# Searching over the biaxial strain in the (0001) plane for a wanted in-plane stress of MgGeN2 (R3m)

Here we search for the biaxial strain in the (0001) plane that gives MgGeN2 (R3m) an in-plane stress of 2.771 GPa, to within 0.500 GPa. The calculations are done with PBEsol, using Quantum ESPRESSO. Before we look for an answer, keep in mind that calculations can only be run at a fixed set of settings, namely -1.6, -0.8, +0.8 and +1.6 %.

As a starting point we choose +1.6 %, and the calculation gives 4.929 GPa. At this point the result is too high. Here a basic fact helps us: more stretching needs more tensile stress. Following it, we choose +0.8 % for the next run and obtain 2.568 GPa. Because this is within the tolerance, the search is finished after two runs. To hit 2.771 GPa exactly, we would need a setting of about +0.869 %, as an interpolation between the runs shows.